# Which share of In replaced by Al gives the target density in Ga3InN4 (Cm)

For Ga3InN4 (Cm), the density is to be brought to 5.8 g/cm³ within 0.1 g/cm³ by choosing the share of In replaced by Al. Runs use PBEsol in VASP. Runs are possible only at 0, 33.3, 66.7 and 100 %.

First run at 0 %: the result is 6.4 g/cm³. 33.3 % comes next and gives 6.1 g/cm³. The opening run, made at the end of the range, came out too high, which left only one direction to search.

A straight line through the last two runs reaches the target at about 67 %. The nearest available setting, 66.7 %, gives 5.8 g/cm³. That is within the tolerance, so the search ends here.